Screening of single layers for a chosen electron affinity

Which of 10 single layers has an electron affinity of 1.302 eV, within 0.100 eV? To answer this, the electron affinity was calculated for one candidate at a time with SCAN in VASP.

Each candidate's band gap has been obtained in earlier calculations. The values are summarised in the following table.

| candidate | band gap (eV) |
|---|---|
| SnO | 2.456 |
| AlBN2 | 3.844 |
| ZnCl2 | 5.327 |
| KI | 4.768 |
| BiSbTe2Se | 0.814 |
| GeSe2 | 0.973 |
| BiSbTeSe2 | 0.981 |
| HfBrN | 2.296 |
| MoS2 | 1.748 |
| HfIN | 1.150 |

The choice of candidates was guided by earlier results for single layers, in which those with a larger band gap mostly show a smaller electron affinity.

Calculation starts with SnO, which gives 3.196 eV. As the value is above the target, KI is chosen next for its larger band gap of 4.768 eV, and it gives 1.238 eV. This crystal is therefore the one sought, and the search ends here.